Which of 13 crystals of space group R-3m has a bulk modulus of 51.6 GPa, to within 7.0 GPa? To answer this, candidates are calculated one after another with PET-OMAD-S+D3(BJ) in UPET. The candidates and their mean nearest-neighbour distance, as known from earlier calculations, are given in the table below.

\begin{tabular}{lr}
\hline
candidate & mean nearest-neighbour distance (Å) \\
\hline
Sc3In2N5 & 2.243 \\
YInN2 & 2.353 \\
As2Te2Se & 2.776 \\
YScGa2N4 & 2.186 \\
ZnGeN2 & 2.063 \\
YScAl2N4 & 2.135 \\
Y3Sc2N5 & 2.316 \\
YSc6N7 & 2.236 \\
Hf3Ge3N8 & 1.957 \\
Sc5Al2N7 & 2.147 \\
Y2Al5InN8 & 2.119 \\
Sb2S3 & 2.679 \\
ScInN2 & 2.242 \\
\hline
\end{tabular}

In earlier results for crystals of space group R-3m, the crystals with a larger mean nearest-neighbour distance mostly have a lower bulk modulus. The search makes use of this. Starting with Sc3In2N5, one obtains a bulk modulus of 198.7 GPa. As the result exceeds the target, the next candidate should have a larger mean nearest-neighbour distance. Sb2S3, at 2.679 Å, is chosen and yields 47.5 GPa. It is thus the crystal that was sought, and the search ends here.